Task: among 10 crystals of space group P-4m2, find one with a maximum zone-centre phonon frequency without LO shift of 256 cm⁻¹, within 8 cm⁻¹. I compute one candidate at a time, using PET-OMat-S+D3(BJ) in UPET 0.3.1.

From previous calculations, the candidates have the following mean nearest-neighbour distances:

```
candidate   mean nearest-neighbour distance (Å)
CsMgAgSe2                                2.8898
ScInN2                                   2.1182
Hg4TeS3                                  2.6080
Al3CuP2Se2                               2.3664
Zn4TeS3                                  2.3824
LiAlBr4                                  2.4827
AlGaIn2As4                               2.5177
Cd4TeS3                                  2.5844
AlGaIn2Sb4                               2.7153
HgPbTe2                                  2.9317
```

Previous results for crystals of space group P-4m2 link mean nearest-neighbour distance and maximum zone-centre phonon frequency without LO shift. Those with a larger mean nearest-neighbour distance mostly have a lower maximum zone-centre phonon frequency without LO shift, and I choose on that basis.

The first calculation, for Al3CuP2Se2, gives 454 cm⁻¹.

The result is above the target, so the next pick has a larger mean nearest-neighbour distance. That is AlGaIn2Sb4, with 2.7153 Å, and it gives 312 cm⁻¹.

Linear estimate: the target lies near a mean nearest-neighbour distance of 2.8529 Å. The closest remaining candidate is CsMgAgSe2 (2.8898 Å), which gives 258 cm⁻¹.

This crystal fits, which ends the search.